Setting the density of CoNiSi4 (P4/mmm) by varying the biaxial strain in the (001) plane

For CoNiSi4 (P4/mmm), we look for the biaxial strain in the (001) plane that brings the density to 5.183 g/cm³, within 0.010 g/cm³. The runs are done with PBEsol in the unnamed code. Runs can only be done at -4.5, -3, -1.5 and 0 %. Nothing in between is available.

The first run, at 0 %, gives 5.035 g/cm³. We know that stretching a crystal usually lowers its density. With the value so far too low, the next setting to try is -1.5 %. It gives 5.095 g/cm³. Joining the last two results by a straight line gives about -3.7 % for the target. At -3 %, the nearest setting, the result is 5.149 g/cm³. From a linear estimate through the last two points, the target lies near -3.9 %. The closest available setting, -4.5 %, yields 5.206 g/cm³. Settings -4.5 % and -3 % are neighbours, and their results enclose 5.183 g/cm³. Both miss the tolerance. The best available choice is -4.5 %, giving 5.206 g/cm³, while a straight line between the two results crosses the target at about -3.9 %.